### Going through crystals of space group C2/m that contain aluminium to hit a chosen shear modulus

Goal: find, among 11 crystals of space group C2/m that contain aluminium, a crystal with a shear modulus of 26.23 GPa, within 3.00 GPa. We run MACE-MPA-0 in MACE on one candidate at a time. From earlier calculations we already know the volume per atom for every candidate. The table lists them.

```json
[
  {"candidate": "Y3Sc2AlN6", "volume per atom (Å³)": 12.779},
  {"candidate": "Nb3AlCo8", "volume per atom (Å³)": 12.445},
  {"candidate": "TaNbAl2O8", "volume per atom (Å³)": 10.658},
  {"candidate": "Y4AlN5", "volume per atom (Å³)": 13.633},
  {"candidate": "ZnAl2Ga2CdO8", "volume per atom (Å³)": 10.841},
  {"candidate": "Al4CoCu", "volume per atom (Å³)": 13.513},
  {"candidate": "Al5Ni", "volume per atom (Å³)": 14.850},
  {"candidate": "TiNbAl6", "volume per atom (Å³)": 15.509},
  {"candidate": "Al4Ni3", "volume per atom (Å³)": 12.542},
  {"candidate": "BaZrAl8", "volume per atom (Å³)": 20.761},
  {"candidate": "Sc3AlN4", "volume per atom (Å³)": 10.766}
]
```

So to pick the next candidate, we lean on what earlier results show for crystals of space group C2/m that contain aluminium: those with a larger volume per atom mostly have a lower shear modulus.

We start with Sc3AlN4, and its shear modulus comes out at 147.18 GPa. Since the result is above the target, we pick BaZrAl8 with its larger volume per atom of 20.761 Å³. That gives 27.03 GPa. This crystal fits, and the search ends after two runs.